# A wanted formation energy for In4SbAsP2 (Pmm2) by adjusting the share of In replaced by Al

Calculations with PBE in VASP 6.6.1 are used to find the share of In replaced by Al at which the formation energy of In4SbAsP2 (Pmm2) equals −0.43 eV/atom within 0.01 eV/atom. Runs are restricted to 0, 25, 50, 75 and 100 %, and the search is confined to these settings.

The search begins at 0 %, with a result of −0.18 eV/atom. The opening run, at the extreme setting, gave a value above the target. That leaves settings on a single side, and 25 % came next, with a result of −0.23 eV/atom. The last step went the right way but not far enough, so 75 % comes next. It gives −0.36 eV/atom. That moved toward the target without reaching it, so the search goes on to 100 %, which gives −0.43 eV/atom. That result is within the tolerance, and the search stops after four runs.

All runs are collected in the following table in the order they were carried out.

| share replaced (%) | formation energy (eV/atom) |
|---|---|
| 0 | −0.18 |
| 25 | −0.23 |
| 75 | −0.36 |
| 100 | −0.43 |